Can one of 10 crystals of four elements reach a maximum zone-centre phonon frequency without LO shift of 595.1 cm⁻¹? A match within 10.0 cm⁻¹ counts. We test candidates one after another with PET-MAD-S 1.6, run in UPET 0.3.1.

Past calculations have worked out the mean nearest-neighbour distance for each of these crystals. The table below collects them.

```
candidate	structure	mean nearest-neighbour distance (Å)
ZrTi2Nb2N5	R3m	2.177
Li2SnPbI6	P4/mmm	3.371
ZnCu2PbS4	Ama2	2.336
MgZn6HgS8	P3m1	2.358
TaNb3VN5	R3m	2.152
LiAlPI	P6_3mc	2.405
Ta2Nb2AsP3	C2	2.538
MgZnPbS3	P3m1	2.655
Be3Cd4Te6Se	R3m	2.568
MgAl2InSi2	Pmn2_1	2.657
```

For crystals of four elements, earlier results point one way. When the mean nearest-neighbour distance is larger, the maximum zone-centre phonon frequency without LO shift is mostly lower. That helps decide which candidate to try. We start with Li2SnPbI6. The result is 128.5 cm⁻¹. Too low. MgZn6HgS8 has a smaller mean nearest-neighbour distance, namely 2.358 Å, so it comes next. It gives 404.3 cm⁻¹. That is too low. So the next crystal should have a smaller mean nearest-neighbour distance. We pick TaNb3VN5, with 2.152 Å. It gives 604.4 cm⁻¹. That matches the target of 595.1 cm⁻¹. The search ends here, after three runs.